This search aimed to find the pressure that brings the density of Si3N4 (I-43d) to 3.49 g/cm³, within 0.01 g/cm³. All runs used vdW-DF-cx in SIESTA 5.4.2. Only the settings 0, 2, 4, 6 and 8 GPa were available for the runs.

A first run was made at 4 GPa and gave 3.46 g/cm³. Because pressure raises the density and the last result was too low, the next setting followed directly: 8 GPa. Its run gave 3.52 g/cm³. Drawing a straight line through the last two results put the target near 6.0 GPa. The closest setting we could use was 6 GPa. It gave 3.49 g/cm³. With that, the target was met and the search was closed.